Our question: which of 10 films with (0001) faces has a work function of 3.575 eV, within 0.040 eV? We calculate the work function for one candidate at a time, with PBEsol in VASP. Earlier calculations give the mean nearest-neighbour distance of each candidate. They are listed below.

```
candidate	crystal structure	film	mean nearest-neighbour distance (Å)
Cu6IrSn(0001)	–	8 Å, Ir at the surface	2.56
Zn(0001)	hcp	7.2 Å	2.61
Al3Ni2(0001)	P-3m1	4.9 Å	2.42
Li2Mg15Ag3(0001)	–	12 Å, Li at the surface	3.01
HfCu2P2(0001)	P-3m1	18.2 Å	2.32
TaSi2(0001)	P6_422	10.9 Å	2.58
Gd(0001)	hcp	8.5 Å	3.45
Mn3Sn(0001)	P6_3/mmc	4.2 Å	2.53
Mg3Au(0001)	P6_3/mmc	12.7 Å	2.74
VSi2(0001)	P6_222	10.6 Å	2.47
```

For films with (0001) faces, past results show a trend. When the mean nearest-neighbour distance is larger, the work function is mostly smaller. We let this guide the search. First up: Cu6IrSn(0001). We get a work function of 5.020 eV. Above the target, so the next candidate should have a larger mean nearest-neighbour distance. Gd(0001), at 3.45 Å, gives 3.566 eV. So this is the crystal that matches the target of 3.575 eV. The search ends.